The question was at which strain along [100] under uniaxial stress the volume per atom of Al3Co (P4/mmm) reaches 14.69 Å³, within 0.01 Å³. It was answered by calculations with RPBE in GPAW. Runs can only be carried out at the following settings: -1.2, 0, +1.2 and +2.4 %.

The search was started at +1.2 %, where 14.62 Å³ was obtained.

Because the result so far was too low and stretching a crystal usually gives it more volume, +2.4 % was chosen next. It gave 14.70 Å³.

The target of 14.69 Å³ is met within the tolerance, so no further runs were needed.

From interpolation between the runs, about +2.25 % would be needed for exactly 14.69 Å³.